### Which of the films that contain tantalum comes closest to the target density of states near the Fermi level

Which of 14 films that contain tantalum has a density of states near the Fermi level of 0.79 states/eV per atom, within 0.04 states/eV per atom? To answer this, we calculated the density of states near the Fermi level of the candidates one at a time, with PBEsol in VASP. As a starting point, the mean nearest-neighbour distance of each candidate, obtained in earlier calculations, is given in the table below.

| candidate | crystal structure | film | mean nearest-neighbour distance (Å) |
|---|---|---|---|
| TaW2Mo(010) | Cmm2 | 9.0 Å | 2.702 |
| TiTaSi4(010) | Amm2 | 5.3 Å | 2.487 |
| Ta3B4(010) | Immm | 6.5 Å | 2.019 |
| TaW3(110) | Fm-3m | 4.5 Å | 2.609 |
| Ti3Ta2(0001) | – | 12 Å, Ta at the surface | 2.843 |
| TaCo2Mo(110) | Pmmm | 8.6 Å | 2.505 |
| TaNbC2(110) | P4/mmm | 6.7 Å | 2.154 |
| HfTaSi(010) | Pnma | 3.6 Å | 2.584 |
| TiTaCN(11-20) | R3m | 4.6 Å | 2.087 |
| Hf3Ta2Si10(001) | – | 9 Å, Ta at the surface | 2.512 |
| TaWC(11-20) | P3m1 | 4.6 Å | 2.075 |
| Ta3Nb2C5(001) | – | 11 Å, Nb at the surface | 2.174 |
| Ta3NbN4(100) | Imm2 | 7.3 Å | 2.131 |
| TaAg(001) | P4/nmm | 12.1 Å | 2.778 |

Among films that contain tantalum, a larger mean nearest-neighbour distance has generally gone together with a higher density of states near the Fermi level in earlier results, so the search was steered accordingly. Our starting point was Ta3B4(010), for which the calculation gave 0.51 states/eV per atom. With the value below the target, we moved to Ta3Nb2C5(001), whose mean nearest-neighbour distance of 2.174 Å is larger, and found 0.33 states/eV per atom. The calculation for Ta3Nb2C5(001) did not follow the rule of thumb and led away from the target, so the mean nearest-neighbour distance cannot be the whole story. We pressed on with the remaining candidates. As that fell short of the target, Hf3Ta2Si10(001) followed, a crystal with a larger mean nearest-neighbour distance (2.512 Å), and it gave 0.35 states/eV per atom. This is too low, so we turned next to a crystal with a larger mean nearest-neighbour distance, namely Ti3Ta2(0001), whose mean nearest-neighbour distance is 2.843 Å. It gave 1.63 states/eV per atom. A linear estimate from the latest two points places the target at a mean nearest-neighbour distance of about 2.626 Å, and TaW3(110), whose mean nearest-neighbour distance of 2.609 Å is closest among those left, gave 0.89 states/eV per atom. The last two results, joined by a straight line, suggest a mean nearest-neighbour distance of about 2.577 Å. The nearest remaining candidate is HfTaSi(010) (2.584 Å), for which we found 0.77 states/eV per atom. That matches the target of 0.79 states/eV per atom, and the search was complete.